Using PET-MAD-S 1.6 in UPET, we calculate the bulk modulus of 8 crystals that contain sodium one by one until a value of 25.71 GPa, within 0.60 GPa, turns up.

From earlier calculations, the mean nearest-neighbour distance of each candidate is already known:

```
candidate,mean nearest-neighbour distance (Å)
Na5LiBr2Cl4 (C2),2.7356
KNaI2 (R-3m),3.3176
NaCuI2 (P4/mmm),3.0120
NaLiCl2 (P4/mmm),2.6953
NaSr2SiI (P4mm),3.0423
NaAgICl (P4/mmm),2.9378
NaTlGeF6 (F-43m),1.9909
NaSr2AsI2 (P-6m2),3.1862
```

For crystals that contain sodium, earlier results show that the bulk modulus is mostly lower where the mean nearest-neighbour distance is larger. We let this guide the search.

1. Candidate one: KNaI2. Result: 15.00 GPa.
2. The result is below the target, which points to a crystal with a smaller mean nearest-neighbour distance. For NaLiCl2, with a mean nearest-neighbour distance of 2.6953 Å, the value obtained is 31.25 GPa.
3. The linear estimate from the last two results points to a mean nearest-neighbour distance near 2.9075 Å. The nearest remaining crystal is NaAgICl (2.9378 Å), which gives 30.50 GPa.
4. That result is too high, so a crystal with a larger mean nearest-neighbour distance comes next: NaSr2AsI2, whose mean nearest-neighbour distance is 3.1862 Å. It gives 25.60 GPa.

This crystal meets the target, and the search ends after four runs.